Using PET-OMat-S in UPET 0.3.1, I looked for the biaxial strain in the (100) plane at which the volume per atom of ScAl6GaN8 (C2/m) equals 9.11 Å³ to within 0.02 Å³. The settings available to me were limited to -1.5, -0.75, 0, +0.75 and +1.5 %.

My first run, at 0 %, gives 9.03 Å³. So far the value was too low. It is well established that stretching a crystal usually gives it more volume, so the next setting to try was +0.75 %, and it gave 9.12 Å³. Since this is within the tolerance, there was no need for another run. An interpolation between the runs suggests that exactly 9.11 Å³ is reached near +0.667 %.